**Finding a crystal with a set band gap among crystals of space group Cm**

Which of these 13 crystals of space group Cm has a band gap of 0.825 eV, to within 0.060 eV? We work through them one at a time with PBE+D3 in SIESTA 5.4.2. For each candidate, the mean nearest-neighbour distance is known from earlier calculations and is given in the following table.

```
candidate    mean nearest-neighbour distance (Å)
In3Sb3Te8Se                                 2.96
BiSbTe2Se                                   3.02
MgZn2O3                                     1.99
In5SbAs4                                    2.69
Zn3PbTe2Se2                                 2.60
Cd3HgTeS3                                   2.58
MgZn2CdO4                                   2.02
Ga5InSb3As3                                 2.56
MgZnSe2                                     2.50
AlGa5P6                                     2.38
GaIn2As3                                    2.56
GaIn2Sb3                                    2.76
Cd5Pb3Te8                                   2.88
```

Earlier results for crystals of space group Cm show that those with a larger mean nearest-neighbour distance mostly have a smaller band gap. We use this to guide the choice among the candidates.

First up is MgZn2O3, with a result of 1.564 eV. The result is above the target. We move to a larger mean nearest-neighbour distance and pick MgZnSe2 (2.50 Å), which gives 1.982 eV. This goes against our rule of thumb: MgZnSe2 took us away from the target. So the mean nearest-neighbour distance is only a rough guide, and the search goes on. To bring the value down we choose a larger mean nearest-neighbour distance: BiSbTe2Se has 3.02 Å and gives 0.146 eV. Drawing a straight line through the last two points, we expect the target near a mean nearest-neighbour distance of 2.83 Å. So we take Cd5Pb3Te8 (2.88 Å) and get 0.848 eV. That is close enough to 0.825 eV, and this crystal is the one we were after.